**Looking through yttrium-doped crystals for a crystal of the right substitution energy**

Among 14 yttrium-doped crystals, the goal is a substitution energy of 1.2 eV, within 0.1 eV. Candidates are calculated individually with SevenNet-l3i5 using SevenNet 0.13.0.

Earlier calculations give the change in volume per atom for every candidate, listed below.

| candidate | crystal structure | defect | change in volume (%) |
|---|---|---|---|
| HfNb3O6 | R-3 | Y-doped, cell of 40 atoms | 1.5 |
| La2O3 | Ia-3 | Y-doped, cell of 40 atoms | -1.1 |
| HfTiSi4 | C2/m | Y-doped, cell of 36 atoms | 1.4 |
| LaAlO3 | R-3c | Y-doped, cell of 40 atoms | -0.6 |
| Ta2O5 | Cmmm | Y-doped, cell of 28 atoms | 3.2 |
| ScTaN2 | P6_3/mmc | Y-doped, cell of 32 atoms | 1.3 |
| ZrNi5 | F-43m | Y-doped, cell of 24 atoms | 1.4 |
| La | hcp | Y-doped, +0.8% biaxial strain in the (0001) plane, cell of 36 atoms | -0.3 |
| ZrO2 | I4_1/amd | Y-doped, cell of 30 atoms | 2.2 |
| SrZrB4C4 | P4/m | Y-doped, cell of 40 atoms | -1.6 |
| Sc9ZrIn2 | P4/mmm | Y-doped, cell of 24 atoms | 1.5 |
| Sr2ZrTiO6 | I4/m | Y-doped, cell of 40 atoms | 1.6 |
| Ba2TiNbO6 | P4/mmm | Y-doped, cell of 30 atoms | -0.6 |
| ZrHfGe2O8 | P422 | Y-doped, cell of 48 atoms | 1.3 |

Among yttrium-doped crystals, the earlier results show a trend: a larger change in volume per atom mostly comes with a higher substitution energy. This tells us where to look.

Starting with Y-doped Ta2O5, the calculated substitution energy is 2.9 eV. Since the result is too high, I moved to a crystal with a smaller change in volume per atom, namely Y-doped ScTaN2 (1.3 %), which gives 1.2 eV. This crystal matches the target within tolerance, which ends the search.